The task is to find, among 11 crystals that contain molybdenum, a crystal whose density is 4.587 g/cm³ within 0.080 g/cm³. Each candidate is calculated in turn with rev-vdW-DF2, using VASP. The known mean atomic masses of the candidates are these.

| candidate | mean atomic mass (u) |
|---|---|
| MoSbBr (P-6m2) | 99 |
| TaMo3Te8 (Imm2) | 124 |
| ReMo3Te8 (Pmm2) | 125 |
| Mo2Sn2Te5Se3 (P3m1) | 109 |
| Ti2WMoSe8 (P-6m2) | 84 |
| WMo3TeSe3S4 (Pm) | 80 |
| Mo2Te3Se (P-3m1) | 109 |
| TiWMo2Te8 (Cm) | 120 |
| MoO3 (P2_1/c) | 36 |
| Mo2Sn2Se7S (P3m1) | 85 |
| ZrMoTe2Se2 (Pm) | 100 |

For crystals that contain molybdenum, earlier results indicate that the density is mostly higher where the mean atomic mass is higher. We let this steer the search.

The search opens with TaMo3Te8, which gives 8.071 g/cm³. To bring the value down, we move to MoO3, whose mean atomic mass of 36 u is lower. Its result is 4.557 g/cm³. This is the crystal we were looking for, so the search ends here.